To find the pressure at which AlBN2 (P-6m2) has a lattice parameter a of 2.8548 Å (within 0.0010 Å), I ran a series of PBE+D3(BJ) calculations in VASP. It should be said that the calculations are restricted to 0, 2, 4 and 8 GPa.

At 0 GPa, the calculation gives 2.8683 Å. Because pressure usually shortens the lattice parameters, and the current value is too high, the appropriate next step is 2 GPa. The run there gives 2.8608 Å. Linearly, the target would be reached at about 3.6 GPa. The nearest setting available is 4 GPa, and it yields 2.8542 Å. This lies within the tolerance, so the search ends here.